Among 14 crystals of space group P3m1, a minimum optical phonon frequency of 103 cm⁻¹ (tolerance 3 cm⁻¹) is sought. Each candidate is calculated in turn with PET-OMat-S using UPET. Candidates and their bulk modulus, from prior calculations:

```json
[
  {"candidate": "Hf4PtSnC4", "bulk modulus (GPa)": 126},
  {"candidate": "ZnCuSeS", "bulk modulus (GPa)": 67},
  {"candidate": "NbMoN", "bulk modulus (GPa)": 224},
  {"candidate": "Hf5Ti3C4", "bulk modulus (GPa)": 136},
  {"candidate": "TiMo3C4", "bulk modulus (GPa)": 197},
  {"candidate": "Ge7Pb", "bulk modulus (GPa)": 48},
  {"candidate": "Ti2Si3C5", "bulk modulus (GPa)": 181},
  {"candidate": "Si5PbC6", "bulk modulus (GPa)": 173},
  {"candidate": "Mg2Hg4Te3S3", "bulk modulus (GPa)": 39},
  {"candidate": "CdSnP2", "bulk modulus (GPa)": 51},
  {"candidate": "Co5Ag6Ir", "bulk modulus (GPa)": 133},
  {"candidate": "InNi3AuBi", "bulk modulus (GPa)": 116},
  {"candidate": "SiGe2", "bulk modulus (GPa)": 67},
  {"candidate": "Cu2AgRh", "bulk modulus (GPa)": 145}
]
```

Earlier results for crystals of space group P3m1 show that those with a higher bulk modulus mostly have a higher minimum optical phonon frequency. This guides the choice.

1. The search starts with NbMoN, which gives 134 cm⁻¹.
2. Since the value is above the target, a candidate with a lower bulk modulus follows: Si5PbC6, at 173 GPa. Result: 67 cm⁻¹.
3. A linear estimate from the last two results gives a bulk modulus of about 200 GPa. The closest remaining candidate is TiMo3C4 (197 GPa), which yields 103 cm⁻¹.

It matches the target of 103 cm⁻¹. Search complete after three runs.